## Tuning the band gap of Al3AsP2 (P3m1) by biaxial strain in the (0001) plane

Using GPAW with HSE06@PBE, I looked for the biaxial strain in the (0001) plane at which the band gap of Al3AsP2 (P3m1) came to 1.735 eV, allowing a deviation of 0.020 eV. Before these runs, the structures had already been relaxed with PBEsol. The set of settings open to calculation was -3.6, -2.4, -1.2 and 0 %, and nothing else.

I started at 0 %, which gave 2.029 eV. The result from the first run, made at an end setting, was too high. Because no setting existed past that end, the search could only continue in one direction, and -1.2 % gave 1.905 eV.

The last two runs, joined by a straight line, pointed to about -2.8 %. The closest setting I could use was -2.4 %, and it gave 1.747 eV. With that run inside the tolerance, the search was complete after three runs.

For reference, these were all the runs, in the order they were done:

| strain (%) | band gap (eV) |
|---|---|
| 0 | 2.029 |
| -1.2 | 1.905 |
| -2.4 | 1.747 |